## Finding the biaxial strain in the (0001) plane at which La2O3 (P-3m1) reaches a given mean nearest-neighbour distance

I looked for the biaxial strain in the (0001) plane at which the mean nearest-neighbour distance of La2O3 (P-3m1) comes to 2.4238 Å, within 0.0020 Å, using r2SCAN in VASP. Settings other than -1.6, -0.8, 0, +0.8 and +1.6 % cannot be run.

The first run, at 0 %, gives 2.4354 Å. The value so far is too high. Since stretching a crystal usually moves its atoms apart, the next run was -1.6 %, which gave 2.4114 Å. A straight line through the last two runs reaches the target at about -0.77 %. The nearest available setting is -0.8 %, which gives 2.4233 Å. That is within the tolerance of the target, so the search ends here.